Which of the crystals that contain indium has the minimum direct gap we are after?

Out of 11 crystals that contain indium, which one comes to a minimum direct gap of 1.4 eV, within 0.1 eV? We check the candidates one after another with HSEsol in VASP 6.6.1. The structures themselves were not relaxed in these calculations. That step had been done earlier with PBEsol.

Here is the known mean atomic mass for each candidate:

```
candidate  structure  mean atomic mass (u)
GaInO3           R-3                  46.5
GaInO3           R3c                  46.5
In2O3           R-3c                  55.5
GaIn2AsP2       Imm2                  72.7
ScIn3O6        P-3m1                  48.5
TaInO4          P2/c                  60.0
Y2GaInO6       P-6m2                  45.8
InAlN2        P4/mmm                  42.5
InCuSe2        I-42d                  84.1
AlIn2AsP2       P3m1                  65.6
ScInO3           R-3                  41.6
```

Earlier results for crystals that contain indium offer a useful guide: those with a higher mean atomic mass mostly have a smaller minimum direct gap. GaInO3 (R-3) goes first, and its minimum direct gap comes out at 3.5 eV. The value lies above the target. A crystal with a higher mean atomic mass should help, so TaInO4 (60.0 u) is next, giving 5.4 eV. TaInO4 breaks the rule of thumb. Its result lies further from the target, which shows that the mean atomic mass alone does not decide the outcome. To bring the result down, the search picks a crystal with a higher mean atomic mass: InCuSe2 (84.1 u). It gives 0.7 eV. The value lies below the target. A crystal with a lower mean atomic mass should help, so GaIn2AsP2 (72.7 u) is next, giving 1.3 eV. With this result, the search is over: this is the crystal we wanted, found after four runs.